Matching a target mean nearest-neighbour distance in Sn (diamond) by varying the share of Sn replaced by C

Which share of Sn replaced by C gives Sn (diamond) a mean nearest-neighbour distance of 2.17 Å, within 0.06 Å? To find out, we ran vdW-DF-cx calculations in VASP 6.6.1 at several settings. Only the settings 0, 12.5, 50, 87.5 and 100 % were available for the runs.

Starting at 87.5 %, we obtain 1.71 Å. The value is below the target. Since one run alone does not indicate the direction, we try 50 %, which gives 2.19 Å. This is within the tolerance of the target, so the search ends here. Between the runs, the interpolated setting for exactly 2.17 Å is about 51.6 %.